We calculate the volume per atom of SiGe (Pm) with PBEsol in CP2K 2026.2 at several values of the share of Ge replaced by Sn until it equals 21.88 Å³ within 0.30 Å³. The calculations can be run at 0, 25, 50, 75 and 100 % and at no other setting.

The first run, at 25 %, gives 23.34 Å³. Too high, and one run shows no direction, so a second run follows at 50 %: 24.74 Å³.

That went the wrong way, so 0 % is tried instead and gives 21.91 Å³. This is within the tolerance of the target, so the search ends.

In order, the runs were as follows.

| share replaced (%) | volume per atom (Å³) |
|---|---|
| 25 | 23.34 |
| 50 | 24.74 |
| 0 | 21.91 |